At which strain along [111] under uniaxial stress does the mean nearest-neighbour distance of Ti3Ir (Pm-3n) equal 2.5695 Å, within 0.0006 Å? Calculations with PBE in the unnamed code settle it. The search is limited to -2.4, -1.6, -0.8 and 0 %. Runs cannot be made at any other setting.

The search starts at 0 %. The result is 2.5820 Å. The value so far is too high. It is known that stretching a crystal usually moves its atoms apart. The next setting is therefore -0.8 %. It gives 2.5769 Å. A linear estimate from the last two runs points to about -1.96 %. The closest setting that can be used is -1.6 %. The result there is 2.5730 Å. A straight line through the last two runs reaches the target at about -2.32 %. The nearest available setting is -2.4 %. It gives 2.5695 Å. The result meets the target of 2.5695 Å within the tolerance. The search stops after four runs.